This search covers 10 crystals of space group P31m that contain phosphorus and looks for an effective electron mass of 0.154 mₑ within 0.009 mₑ, using r2SCAN as implemented in the unnamed plane-wave code for one candidate after another. The table below lists the minimum direct gap of each candidate, taken from earlier calculations.

| candidate | minimum direct gap (eV) |
|---|---|
| B6PN5 | 4.0 |
| Al5InP6 | 2.6 |
| B6Sb5P | 1.3 |
| Al3Ga2InP6 | 2.1 |
| Al6Sb3As2P | 0.8 |
| Al3In3SbAs3P2 | 1.2 |
| AlGa2In3P6 | 1.4 |
| Ga6PN5 | 1.8 |
| GaIn5P6 | 1.2 |
| Al6PN5 | 3.9 |

A useful guide for crystals of space group P31m that contain phosphorus: in earlier results, a larger minimum direct gap mostly came with a larger effective electron mass. We choose candidates with this in mind.

For B6Sb5P, the first candidate, the effective electron mass is 0.295 mₑ.

Too high. The next candidate is Al6Sb3As2P, with a smaller minimum direct gap of 0.8 eV, and it gives 0.151 mₑ.

This is close enough to the target of 0.154 mₑ, and the search ends with this crystal after two runs.